The search concerned 12 crystals that contain hydrogen. A minimum direct gap of 3.55 eV, with a tolerance of 0.08 eV, was to be found, and the candidates were calculated one at a time at the HSE06 level with Quantum ESPRESSO. The crystal structures had been relaxed beforehand with PBEsol.

For all candidates, the mean atomic mass was known beforehand. The values are given below.

\begin{tabular}{lrr}
\hline
candidate & structure & mean atomic mass (u) \\
\hline
K2HF & P4/mmm & 25 \\
BaZnFeH6 & F-43m & 29 \\
CaCdB4H16 & Cmm2 & 10 \\
Li2PdH4 & I4/mmm & 18 \\
LiH & rock salt & 4 \\
CsRbH2 & R-3m & 55 \\
BaCaFeH6 & F-43m & 27 \\
ZnCdB4H16 & Cmm2 & 11 \\
AgHF2 & R-3m & 37 \\
CaH2 & Pnma & 14 \\
KHS & Pmc2\_1 & 24 \\
KH & rock salt & 20 \\
\hline
\end{tabular}

The selection is guided by earlier results for crystals that contain hydrogen, in which a higher mean atomic mass mostly went with a smaller minimum direct gap.

For CaCdB4H16, calculated first, the result was 6.20 eV. A result above the target was obtained, so CsRbH2 was selected, having a higher mean atomic mass of 55 u. The calculation gave 3.38 eV. Since the last result was too low, a candidate with a lower mean atomic mass was taken. For AgHF2 (37 u), 3.50 eV was obtained. This crystal meets the tolerance and is recorded as the result of the search, which required three runs.